We want the strain normal to the plane of Sc5In2N7 (I4/mmm) to be -1.3 %, within 0.1 %. The question is which biaxial strain in the (110) plane gives this. Calculations with PBE in VASP answer it. Only the following settings can be computed: -2, -1, +1 and +2 %.

We start at -2 %. The result is 1.4 %. We have a value that is too high. It is known that a crystal that is stretched in a plane usually gets thinner across it. This points to -1 % as the next setting. That run gives 0.7 %. A linear estimate from the last two runs gives about +1.9 %. The nearest available setting is +2 %. There we get -1.3 %. This is within the tolerance, so the search ends.